Target: a maximum zone-centre phonon frequency without LO shift of 551.75 cm⁻¹ for Li2O (antifluorite), within 0.70 cm⁻¹. Setting to vary: biaxial strain in the (110) plane. Each value is calculated with r2SCAN+D3(BJ)-ATM in the unnamed code. Only 0, +0.8, +1.6 and +2.4 % can be used as settings.

The first run is at +0.8 %. It gives 553.94 cm⁻¹. The result lies above the target. To see which way to move, we run at 0 %. The value there is 557.07 cm⁻¹.

The linear estimate from the last two runs is about +1.36 %. We take +1.6 %, the closest available setting. The result is 550.48 cm⁻¹. We stop here with no setting found. The results for +0.8 % and +1.6 % lie on either side of 551.75 cm⁻¹, and no setting lies between them. Both miss the tolerance. The closest result is 550.48 cm⁻¹, from +1.6 %. The target would be reached at about +1.31 % on a straight line.